The target is a lattice parameter a of 3.9474 Å for La2ScAlO6 (P4/mmm), within 0.0020 Å. We calculate with SevenNet-0 in SevenNet 0.13.0 to locate the pressure that gives it. Runs are available at 0, 1.5, 3 and 4.5 GPa and at no other setting.

At 0 GPa, the first calculation yields 3.9661 Å. The value so far is too high. Since pressure usually shortens the lattice parameters, the search moves to 1.5 GPa, which gives 3.9544 Å. A straight line through the last two runs reaches the target at about 2.4 GPa. The nearest available setting, 3 GPa, gives 3.9431 Å. Settings 1.5 GPa and 3 GPa are neighbours, and their results enclose the target of 3.9474 Å. Neither result lies within the tolerance, so the search stops without a match. The nearest result belongs to 3 GPa (3.9431 Å), and a straight line between the two reaches 3.9474 Å at roughly 2.4 GPa.